Calculations with PBE in VASP 6.6.1 are used to locate the biaxial strain in the (100) plane at which the mean nearest-neighbour distance of WMoN2 (Pmm2) reaches 2.172 Å to within 0.002 Å. Runs are limited to -3, -2, -1 and 0 %, and no intermediate settings are available.

A first calculation is made at -2 % and gives 2.158 Å. Physically, stretching a crystal usually moves its atoms apart. As the value so far is too low, the next run was made with 0 %, which yields 2.179 Å. Drawing a straight line through the two most recent points gives about -0.7 % for the target. The closest setting we can use is -1 %, and it yields 2.168 Å. None of the available settings gives a result within the tolerance of the target value. The target, 2.172 Å, lies between the results for -1 % and 0 %, which are adjacent settings. The closest result is 2.168 Å, for -1 %, and a straight line between the two results meets the target at about -0.6 %.